### Density of crystals that contain silicon: search for a set value

Task: among 12 crystals that contain silicon, find one with a density of 9.9 g/cm³ (tolerance 0.3 g/cm³). Method: r2SCAN+rVV10+SOC, in the unnamed code, one candidate per run. Known in advance, the mean atomic mass of every candidate:

| candidate | structure | mean atomic mass (u) |
|---|---|---|
| PtSi | Pnma | 111.6 |
| BaSi2 | CdI2 type | 64.5 |
| MgBeSi2As4 | I-4 | 48.6 |
| NbSiC2 | P6_3mc | 36.3 |
| WSi2 | P6_222 | 80.0 |
| CaSiF6 | Fm-3m | 22.8 |
| NiIrSi2 | Pmm2 | 76.8 |
| SiH9C3Cl | P2_1/m | 7.8 |
| Si6GeSn | P3m1 | 45.0 |
| PdPtSi2 | Pmn2_1 | 89.4 |
| TiSi4C5 | R3m | 22.0 |
| TiSi8SnC10 | R3m | 25.6 |

Trend for crystals that contain silicon from earlier results: higher mean atomic mass, mostly higher density. The candidates are chosen accordingly.

First, BaSi2. Result: 4.2 g/cm³. Below the target, so the choice moves to a higher mean atomic mass. PtSi (111.6 u) gives 12.4 g/cm³. A straight line through the last two results puts the target at a mean atomic mass of about 97.2 u. Nearest among those left: PdPtSi2 (89.4 u), which gives 10.0 g/cm³. This meets the target of 9.9 g/cm³, so the search ends with this crystal.